Search for the biaxial strain in the (001) plane that brings the density of MnFeCo3Ni3 (P4mm) to 9.085 g/cm³, within 0.010 g/cm³. The values are calculated with PBEsol in VASP. Only the following settings are available: 0, +0.75, +1.5 and +2.25 %.

At 0 %, the first run gives 9.119 g/cm³.

Because stretching a crystal usually lowers its density and the current value is too high, the next setting to try is +0.75 %. This yields 9.057 g/cm³.

The target of 9.085 g/cm³ sits between two neighbouring settings, 0 % and +0.75 %. Neither result is within the tolerance. The best available choice is +0.75 %, which gives 9.057 g/cm³. A linear estimate places the target at about +0.41 %.